### Which pressure gives AlAgS2 (I-42d) the lattice parameter c we want?

The task is to find the pressure at which AlAgS2 (I-42d) has a lattice parameter c of 10.387 Å, within 0.008 Å. I use PBEsol in VASP 6.6.1 for the calculations. I can only run the calculations at 0, 1, 2 and 3 GPa, so the answer must be picked from these settings.

I begin with 2 GPa, which yields 10.336 Å. The current result is too low. I use the fact that pressure usually shortens the lattice parameters to choose the side, and run 0 GPa. The result is 10.446 Å.

I fit a straight line to the last two runs and read off about 1.1 GPa. The run at 1 GPa, the nearest available setting, gives 10.390 Å. This is within the tolerance of the target, so I stop here after three runs.